# Finding the biaxial strain in the (0001) plane that gives Pb2TeSe (R-3m) a wanted minimum optical phonon frequency

Using PBEsol in VASP 6.6.1, we calculate the minimum optical phonon frequency of Pb2TeSe (R-3m) at several values of the biaxial strain in the (0001) plane until it reaches 47.2 cm⁻¹, within 0.4 cm⁻¹. Calculations are available only at -1, 0, +1 and +2 %, so the answer has to be chosen from among these settings.

A first calculation at +1 % yields 39.5 cm⁻¹. That lies below the target. To learn which way to move, we add a run at +2 %, which gives 29.9 cm⁻¹. A straight line through the last two runs reaches the target at about +0.2 %. The nearest available setting is 0 %, which gives 47.3 cm⁻¹. That is close enough to the target, and the search is complete after three runs.